# Setting the density of GaIn2As2P (Cm) by variation of biaxial strain in the (001) plane

For GaIn2As2P (Cm), the biaxial strain in the (001) plane was sought at which the density equalled 5.32 g/cm³ to within 0.01 g/cm³. The density was calculated with PBEsol using the unnamed plane-wave code. No settings other than -2, -1, 0, +1 and +2 % could be used for the runs.

The first run, at 0 %, gave 5.26 g/cm³.

The current value was too low, and because stretching a crystal usually lowers its density, the search turned to the side this implied. At -2 % the result was 5.38 g/cm³.

A straight line through the last two results reached the target at about -1.0 %. The nearest available setting was -1 %, which gave 5.32 g/cm³.

This met the target of 5.32 g/cm³ within the tolerance, and no further runs were made.